Among 10 crystals that contain scandium, one with an effective electron mass of 0.35 mₑ is wanted. Results within 0.06 mₑ count as a match. The effective electron mass comes from SCAN calculations in VASP 6.6.1, done for one candidate after another. The next table shows one value per candidate. It is the minimum direct gap, taken from earlier calculations.

\begin{tabular}{lrr}
\hline
candidate & structure & minimum direct gap (eV) \\
\hline
ScBN2 & R3m & 3.0 \\
ScAuO2 & R-3m & 2.0 \\
LaScO3 & R-3c & 4.7 \\
LuScAl2S6 & P2\_1/c & 1.5 \\
ScAuSn & half-Heusler & 1.6 \\
CuScO2 & R-3m & 2.5 \\
LaScAl2O6 & P-3m1 & 4.2 \\
LaScSi2O7 & C2 & 5.5 \\
Y2Sc5InN8 & C222 & 0.9 \\
YScGa2N4 & I-4 & 3.1 \\
\hline
\end{tabular}

We use a trend to guide the search. For crystals that contain scandium, earlier results link a larger minimum direct gap to a larger effective electron mass in most cases. First, YScGa2N4 is calculated. The result is 0.54 mₑ. This is too high. The next choice is CuScO2, which has a smaller minimum direct gap of 2.5 eV. Its result is 0.69 mₑ. The rule of thumb did not work for CuScO2. Its result moved away from the target. Clearly, the minimum direct gap is not the only factor. The search goes on. Since the value is too high, the search moves to a smaller minimum direct gap. The next candidate is ScAuSn, with 1.6 eV. It gives 0.55 mₑ. Since the value is too high, the search moves to a smaller minimum direct gap. The next candidate is Y2Sc5InN8, with 0.9 eV. It gives 0.30 mₑ. The result lies within the tolerance. This crystal is the answer, found after four runs.